This entry looks for a degree of spin polarisation near the Fermi level of 29.66 %, to within 3.00 %, among 8 crystals that contain oxygen, calculating one candidate at a time with RPBE in VASP. Already available for every candidate is the mean atomic mass, listed here.

```json
[
  {"candidate": "VO2", "structure": "P4_2/mnm", "mean atomic mass (u)": 27.65},
  {"candidate": "SrFeCO2", "structure": "P4/mmm", "mean atomic mass (u)": 37.49},
  {"candidate": "VO2", "structure": "rutile", "mean atomic mass (u)": 27.65},
  {"candidate": "Ti2FeRuO6", "structure": "R3", "mean atomic mass (u)": 34.86},
  {"candidate": "FeRuBi2O6", "structure": "R3", "mean atomic mass (u)": 67.09},
  {"candidate": "HfRuSn2O6", "structure": "P4/mmm", "mean atomic mass (u)": 61.30},
  {"candidate": "CdCu2O3", "structure": "P3m1", "mean atomic mass (u)": 47.92},
  {"candidate": "VWO4", "structure": "Cmmm", "mean atomic mass (u)": 49.80}
]
```

For crystals that contain oxygen, past results show a higher mean atomic mass usually together with a lower degree of spin polarisation near the Fermi level. Candidates are picked accordingly.

First candidate: Ti2FeRuO6, with a degree of spin polarisation near the Fermi level of 98.56 %.

With the value too high, FeRuBi2O6 comes next for its higher mean atomic mass of 67.09 u, and it gives 30.87 %.

This is the crystal we were looking for, so the search stops here.